# Y2Al8Co (P4/mmm): locating the pressure that yields a chosen mean nearest-neighbour distance

Using PBE in GPAW, runs on Y2Al8Co (P4/mmm) are made at several values of pressure until the mean nearest-neighbour distance comes to 2.71 Å, within 0.01 Å. It should be recorded that runs were possible at 0, 5, 10 and 15 GPa and at no other settings.

The first run, at 0 GPa, gave 2.75 Å. Given that pressure usually brings the atoms closer together, a value that is too high indicates on which side the next setting should lie. Accordingly, 10 GPa was chosen and gave 2.67 Å.

According to a linear estimate based on the last two runs, the target lies at about 5.0 GPa. The nearest possible setting is 5 GPa, and it gave 2.71 Å. This result falls within the accepted tolerance around the target of 2.71 Å. No further setting was tested.

The following table lists the runs in the order of their execution.

```
pressure (GPa)  mean nearest-neighbour distance (Å)
0                                              2.75
10                                             2.67
5                                              2.71
```